How to set the biaxial strain in the (001) plane so that HfO2 (P2_1/c) reaches a chosen mean nearest-neighbour distance

At what biaxial strain in the (001) plane does HfO2 (P2_1/c) reach a mean nearest-neighbour distance of 2.042 Å, to within 0.004 Å? Calculations with PET-OMat-S in UPET can settle this. The choice is limited to -3, -1.5, 0, +1.5 and +3 %, so any answer has to be one of those.

The run at 0 % is the starting point, and it yields 2.080 Å.

The value so far is too high. Since stretching a crystal usually moves its atoms apart, the next setting to try is -1.5 %, and that gives 2.059 Å.

Drawing a straight line through the last two points puts the target near -2.7 %. The closest setting I can use is -3 %, and it gives 2.040 Å.

That meets the target within the tolerance, and the search ends here.